The target is a maximum zone-centre phonon frequency without LO shift of 341.52 cm⁻¹ for GaInP2 (P3m1), within 0.60 cm⁻¹. We calculate with PBE in VASP to locate the biaxial strain in the (0001) plane that gives it. Runs are available at -1.6, -0.8, 0, +0.8 and +1.6 % and at no other setting.

We start at 0 % and obtain 338.44 cm⁻¹.

This is too low, and one run does not show which way to go, so we try +0.8 % next. It gives 335.59 cm⁻¹.

The last two runs define a straight line that hits the target at about -0.86 %. We calculate at the nearest available setting, -0.8 %, which gives 341.51 cm⁻¹.

The value is close enough to the target, so the search concludes after three runs.

The table that follows summarizes the runs above, ordered as we make them.

```
strain (%)  max. phonon at Γ, no LO shift (cm⁻¹)
0                                         338.44
0.8                                       335.59
-0.8                                      341.51
```